## Tuning the density of In2AsP (R3m) by varying the share of P replaced by Sb

Here it is shown how the share of P replaced by Sb can be found at which the density of In2AsP (R3m) equals 5.632 g/cm³ to within 0.020 g/cm³. Each run is a calculation with PET-OMAD-S in UPET 0.3.1. Calculations can be run only at the following settings: 0, 25, 50, 75 and 100 %.

The search is started at 25 %, where 5.332 g/cm³ is obtained. The result is too low, but with only one run it is not known which way the setting should be changed. A second run is therefore made at 50 %, and 5.449 g/cm³ is obtained. A linear estimate from the last two runs puts the target at about 89 %. Since the nearest setting that can be used is 100 %, the next run is made there. It gives 5.637 g/cm³. The difference from the target, 5.632 g/cm³, is now within the tolerance, so the search can be ended.